Choice of the biaxial strain in the (001) plane for a wanted band gap in ZnS (zinc blende)

The band gap of ZnS (zinc blende) is to be brought to 3.417 eV, within 0.010 eV. The required biaxial strain in the (001) plane is found by runs with HSE06@PBE, done in GPAW. The crystal structures were relaxed beforehand with PBEsol. This is a different method. Calculations can be carried out at 0, +0.8, +1.6 and +2.4 %, and at no other settings.

First, +2.4 % is tried. It gives 3.205 eV. Too low a value was returned by the first run. That run had been made at an extreme setting. For this reason the remaining candidates all lie on one side, and +1.6 % is taken next. The result is 3.275 eV. The last two runs are joined by a straight line. It meets the target at about -0.02 %. At 0 %, the nearest setting, 3.424 eV is found. With this, the tolerance is met after three runs. No further runs are made.